**Locating a crystal with a chosen minimum direct gap among crystals of three elements**

We look for a crystal among 14 crystals of three elements whose minimum direct gap is 0.85 eV, to within 0.06 eV. Each candidate is calculated separately with rev-vdW-DF2, using VASP 6.6.1.

The table below lists the mean atomic mass of each candidate, which is already known.

```
candidate,mean atomic mass (u)
ZnSnO2 (P2_1/m),54
WMoSe4 (Pmmn),99
CaSn3O4 (Cm),58
Sn6Se5S (Amm2),95
Mo4Te5Se3 (P3m1),105
W2Te3S (P3m1),130
MgHgS2 (R3m),72
BaSnO2 (Pma2),72
AlB3N4 (Pm),14
AlSbO3 (P4mm),39
MnSbS3 (C2/m),55
Ga2AsBr (R3m),74
Ge3PbTe4 (Pm),117
ZrSn2S6 (P-3m1),58
```

The choice is guided by earlier results for crystals of three elements. In those, crystals with a higher mean atomic mass mostly show a smaller minimum direct gap.

1. Run 1: AlB3N4, which gives 3.59 eV.
2. Too high. The next candidate should have a higher mean atomic mass, so we take Ge3PbTe4, whose mean atomic mass is 117 u. Result: 0.56 eV.
3. The last two results, on a straight line, point to a mean atomic mass of roughly 107 u. Among those left, Mo4Te5Se3 is closest (105 u). Result: 0.82 eV.

Hence this crystal is the one we set out to find, and the search ends.